Which of 14 crystals of space group Pmmm has a transverse speed of sound of 1.81 km/s, within 0.08 km/s? Candidates are calculated one by one, using PET-OMat-S in UPET. The mean atomic mass of each candidate is already known and is listed below.

```
candidate     mean atomic mass (u)
TiNbAl2                      48.68
TaAlCoRu                     91.98
VCr3C4                       31.87
MnFeCo2                      57.16
CaLaSn5Pb                   122.47
Pb4TeSe2S                   143.30
Al4NiPtIrRu                  81.87
Hf2TiNbO8                    52.15
Mn2NiPt                      90.91
TaNbSi2                      82.51
Sn2Pb2TeSe2S                121.18
CaLiAlAs2                    44.77
Fe3CoNi5Pt3                  92.10
MnNi2Pt                      91.85
```

In crystals of space group Pmmm, earlier calculations show the transverse speed of sound tending to be lower when the mean atomic mass is higher. Candidates are chosen with this in mind.

Starting with TiNbAl2, the transverse speed of sound comes out at 3.50 km/s. Being too high, this points towards a higher mean atomic mass. The candidate Fe3CoNi5Pt3, with a mean atomic mass of 92.10 u, gives 2.93 km/s. The value exceeds the target. We therefore moved to CaLaSn5Pb, whose mean atomic mass is higher at 122.47 u, and obtained 1.60 km/s. The last two results, joined by a straight line, point to a mean atomic mass of about 117.67 u. Sn2Pb2TeSe2S, with 121.18 u, is the closest remaining candidate and gives 1.79 km/s. That matches the target of 1.81 km/s, so this is the crystal being looked for.